### Tuning the density of Ta2O5 (I4/mmm) by pressure

The question addressed is which pressure brings the density of Ta2O5 (I4/mmm) to 5.61 g/cm³, within 0.01 g/cm³. Answers are obtained from PBE calculations carried out in VASP. Within this study, a crystal can be evaluated at 0, 1.5, 3, 4.5 and 6 GPa only.

The initial setting is 3 GPa. This gives 5.56 g/cm³. The result up to this point is too low. Given that pressure raises the density, the setting 4.5 GPa is examined next. It gives 5.61 g/cm³. The target of 5.61 g/cm³ is thereby met within the tolerance, and the search stops here.